The question here is which of 9 crystals of space group R-3c that contain oxygen has a band gap of 3.46 eV, within 0.10 eV. We calculate the band gap for one candidate at a time with WC in GPAW. We start from the mean nearest-neighbour distance of the candidates, which earlier calculations have already provided.

```
candidate,mean nearest-neighbour distance (Å)
AlBO3,1.4918
MgCO3,1.4520
InBO3,1.5382
In2O3,2.1286
TeO3,1.9244
ScGaO3,1.9861
GaBO3,1.5059
LuGaO3,2.0157
Ga2O3,1.9593
```

In earlier results for crystals of space group R-3c that contain oxygen, the crystals with a smaller band gap were mostly the ones with a larger mean nearest-neighbour distance, so we use the mean nearest-neighbour distance to guide the search.

Starting with ScGaO3, we get 3.77 eV.

That is too high, so we pick a crystal with a larger mean nearest-neighbour distance next: LuGaO3, whose mean nearest-neighbour distance is 2.0157 Å. It gives 3.47 eV.

So this crystal matches within the tolerance, and the search stops here.